Using PBE in the unnamed plane-wave code, the density of 12 crystals of space group P6_422 is calculated one at a time until one comes to 2.45 g/cm³, within 0.20 g/cm³.

The table below gives the known mean atomic mass of each candidate.

```
candidate  mean atomic mass (u)
P                         30.97
Si                        28.09
Sb                       121.76
VSi2                      35.70
NbSi2                     49.69
Co2Si                     48.65
As                        74.92
TaSi2                     79.04
Mg                        24.30
B2Te                      49.74
LiP2                      22.96
Sn                       118.71
```

The choice was guided by earlier results for crystals of space group P6_422, where those with a higher mean atomic mass mostly had a higher density. I started with B2Te, which gave 6.01 g/cm³. Since the result is above the target, I moved to a lower mean atomic mass and took LiP2 (22.96 u), which gave 2.24 g/cm³. From the two latest results, a straight line suggests a mean atomic mass of roughly 24.45 u. Among the remaining candidates, Mg is closest with 24.30 u. Its result was 1.41 g/cm³. Here the rule of thumb failed: Mg moved the result away from the target. Other things besides the mean atomic mass play a part, and the search went on. Since the result is below the target, I moved to a higher mean atomic mass and took VSi2 (35.70 u), which gave 4.64 g/cm³. A linear estimate from the last two results points to a mean atomic mass of about 27.97 u. I took Si, the nearest of those left with 28.09 u, and got 2.57 g/cm³. That matches the target of 2.45 g/cm³ within the tolerance, so this is the crystal I was looking for. It took five runs to find it.